Search for SrSnO3 (cubic perovskite): at what strain along [001] under uniaxial stress is the minimum direct gap equal to 1.908 eV, within 0.010 eV? Each run is a PBE calculation in Elk. Runs are available only at -2, -1, 0, +1 and +2 %.

The search starts at +1 %. The result is 1.688 eV. The value is below the target. With one run the direction is not known, so the second run is at -1 %. Result: 1.835 eV.

A straight line through the last two runs reaches the target at about -2.0 %. The nearest setting available is -2 %. It gives 1.910 eV. That is close enough to 1.908 eV. Search done after three runs.